### ZnNi (P4/mmm): adjusting strain along [100] under uniaxial stress to reach a target uniaxial stress

At which strain along [100] under uniaxial stress does the uniaxial stress of ZnNi (P4/mmm) reach -1.97 GPa, within 0.30 GPa? We answer this with PET-OMat-S calculations in UPET. We can only run the calculations at -3, -1.5, +1.5 and +3 %.

Run one is at +3 %. It gives 2.34 GPa. Our value is too high, and more stretching needs more tensile stress. The search therefore moves to +1.5 %, where we get 1.41 GPa. A straight line through the last two runs reaches the target at about -4.0 %. The nearest available setting is -3 %, which gives -4.15 GPa. A linear estimate based on the last two runs gives -1.2 %. Next is -1.5 %, the closest available setting, with a result of -1.88 GPa. That result is close enough to the target of -1.97 GPa, and we stop after four runs.